# Which of the crystals of three elements meets a target maximum zone-centre phonon frequency without LO shift

Which of 12 crystals of three elements has a maximum zone-centre phonon frequency without LO shift of 108.4 cm⁻¹, within 20.0 cm⁻¹? The maximum zone-centre phonon frequency without LO shift is calculated with PBEsol in VASP, one candidate at a time. For every candidate, earlier calculations provide the volume per atom, listed below.

```
candidate     structure  volume per atom (Å³)
CeSeO      half-Heusler                 20.14
NiPt2W           P4/mmm                 14.04
MgZnSn     half-Heusler                 21.43
GeSnSe2              Pm                 24.78
TiTa2Mo3         P4/mmm                 16.03
Sc5InN6            P2/m                 11.43
YPdBi      half-Heusler                 24.25
HgPbTe2          P4/mmm                 30.33
InAg2Ge         Heusler                 18.95
NaTlCl2          P4/mmm                 23.69
CuBiO2             R-3m                 17.08
Al5As3P2          I-4m2                 21.90
```

Previous results for crystals of three elements point to a simple pattern. Where the volume per atom is larger, the maximum zone-centre phonon frequency without LO shift is mostly lower, and the search follows that.

For the first candidate, MgZnSn, the calculated maximum zone-centre phonon frequency without LO shift is 199.5 cm⁻¹.

The result is above the target. Moving to a larger volume per atom, we try YPdBi (24.25 Å³), which gives 162.9 cm⁻¹.

By a straight line through the two latest points, the target corresponds to a volume per atom of about 28.45 Å³. We pick HgPbTe2, at 30.33 Å³, and get 102.9 cm⁻¹.

So HgPbTe2 is the match, at 102.9 cm⁻¹, found after three runs.